I look for the share of Cl replaced by I at which the lattice parameter a of NaCl (rock salt) comes to 4.4612 Å, within 0.0300 Å, using SevenNet-0 in SevenNet. The available settings are 0, 33.3, 66.7, 83.3 and 100 %, and I have no runs between them.

The run at 83.3 % comes first and gives 4.5183 Å. As the value is too high and one run leaves the direction open, my second run is at 100 %, with 4.6056 Å. Drawing a straight line through the last two results, I expect the target at about 72 %. At 66.7 %, the nearest setting, I get 4.4482 Å. This is within the tolerance, so I stopped after three runs.